### Mean nearest-neighbour distance of Sc2O3 (R-3c) as a function of share of Sc replaced by Ga

We look for the share of Sc replaced by Ga that brings the mean nearest-neighbour distance of Sc2O3 (R-3c) to 1.9478 Å (tolerance 0.0050 Å), calculating with MACE-MPA-0 in MACE 0.3.16. Runs are restricted to 0, 37.5, 50, 75 and 100 %, and no other settings can be requested.

We start at 0 % and obtain 2.0774 Å. 37.5 % is tried next and gives 2.0008 Å. It was the only direction left, because the first run used an extreme setting and its value was too high. A straight line through the last two runs reaches the target at about 63 %. The nearest available setting is 75 %, which gives 1.9607 Å. The change was in the right direction but too small. A run at 100 % yields 1.9493 Å. The result lies within the tolerance, and the search ends after four runs.